Finding the strain along [010] under uniaxial stress at which PbZrO3 (Amm2) has the wanted density

The question for PbZrO3 (Amm2) is at which strain along [010] under uniaxial stress its density reaches 7.647 g/cm³, within 0.005 g/cm³. We answer it with PET-OMat-S calculations in UPET 0.3.1. Only the settings -2, -1, 0, +1 and +2 % are available for runs.

A first run at 0 % yields 7.674 g/cm³. Our current value was too high. Physics helps here: stretching a crystal usually lowers its density. That fixes the side of the next setting, +1 %, and the run there gave 7.645 g/cm³. This lies close enough to the target value of 7.647 g/cm³, so no further runs are needed. An interpolation between the runs puts the exact value of 7.647 g/cm³ at about +0.93 %.